The task is to find the biaxial strain in the (001) plane at which the band gap of K3TeF (Pm-3m) reaches 2.223 eV, within 0.020 eV. We answer this with PBEsol calculations in GPAW. Calculations are limited to this set: -2.4, -1.2, 0, +1.2 and +2.4 %.

The first run, at −1.2 %, gives 2.524 eV. We are above the target and do not yet know which way to go, so we also run at +1.2 %. That gives 2.359 eV. A straight line through the last two runs reaches the target at about +3.2 %. The nearest setting available is +2.4 %, which gives 2.234 eV. That is close enough to 2.223 eV, and the search ends after three runs.